## Selecting from crystals that contain tellurium by band gap

We search 11 crystals that contain tellurium for one with a band gap of 1.282 eV (to within 0.050 eV), calculating candidates one by one with rev-vdW-DF2 in Quantum ESPRESSO. The crystal structures were relaxed beforehand with PBE.

The mean atomic mass is already known for each candidate and is listed below.

```
candidate     structure  mean atomic mass (u)
TiPbTe3            Amm2                127.57
AgInTe2           I-42d                119.47
Pb2TeS               Pm                143.51
MgZnCd2Te4           Cm                103.11
Ge2TeS               Pm                 76.23
MgZnCdPbTe4          Cm                114.96
Sn2Pb2TeSeS2       Pmm2                115.31
Mg4TeSeS2          P3m1                 45.99
Sc2GeTe3Se         Imm2                 89.19
Hg6TeS5            P3m1                124.29
YSbTe4            P-6m2                120.18
```

Since earlier results for crystals that contain tellurium mostly pair a higher mean atomic mass with a smaller band gap, we choose candidates accordingly.

TiPbTe3 comes first, and its band gap is 0.000 eV. The value is too low, and Mg4TeSeS2, having a lower mean atomic mass of 45.99 u, is therefore examined. It gives 1.262 eV. This is the crystal we were after, which completes the search.